## Strain along [010] under uniaxial stress as a control on the uniaxial stress of GeSnO4 (Cmmm)

Calculations with r2SCAN in VASP are used to determine the strain along [010] under uniaxial stress at which GeSnO4 (Cmmm) has a uniaxial stress of 6.697 GPa, to within 0.700 GPa. No settings other than -1.5, -0.75, +0.75 and +1.5 % were considered in the runs.

A first calculation at -1.5 % gives a value of -7.048 GPa. The current value is too low, and the physics offers a clear guide here: more stretching needs more tensile stress. Following this, the search turns to +0.75 %, where the value is 3.249 GPa. A linear estimate from the last two results places the target near +1.50 %. We therefore run at +1.5 %, the closest available setting, and obtain 6.297 GPa. With the result now inside the tolerance, the search ends. It required three runs in all.